A search is made among 11 crystals with the rutile structure for a mean nearest-neighbour distance of 1.5430 Å, within 0.0300 Å. One candidate at a time is calculated, with r2SCAN+rVV10 in VASP. For guidance, the already known mean atomic mass of every candidate is tabulated below.

```
candidate  mean atomic mass (u)
ZrO2                         41
SiO2                         20
MgGe2                        57
CO2                          15
MgSi2                        27
CS2                          25
PbO2                         80
GeO2                         35
SnO2                         50
NiO2                         30
MgC2                         16
```

The choice was guided by earlier results for crystals with the rutile structure: where the mean atomic mass is higher, the mean nearest-neighbour distance is mostly larger as well.

First candidate: CO2. Result: 1.1674 Å.

Too low. Next comes GeO2, whose mean atomic mass is higher (35 u). Result: 1.8797 Å.

Since the last value exceeds the target, a candidate with a lower mean atomic mass is chosen. MgC2 (16 u) gives 1.5491 Å.

The crystal sought has been found.